Setting the electron affinity of PbI2 (P6_3mc) through the number of layers

The task was to find, by calculation with HSE06@PBE in GPAW, the number of layers at which PbI2 (P6_3mc) has an electron affinity of 3.59 eV within 0.01 eV. I should mention that the geometries were relaxed with PBE+D3(BJ) before these calculations were done. Keep in mind that we can run it at 1, 2, 3 and 4 layers, and at no other setting.

Starting at 4 layers, the result was 3.65 eV.

The first run was at one end of the available settings, and its result came out too high. That leaves only the settings on one side, so the next run used 2 layers, which gives 3.59 eV. That meets the target within the tolerance, so there was no need to go further. In all, the search used two runs.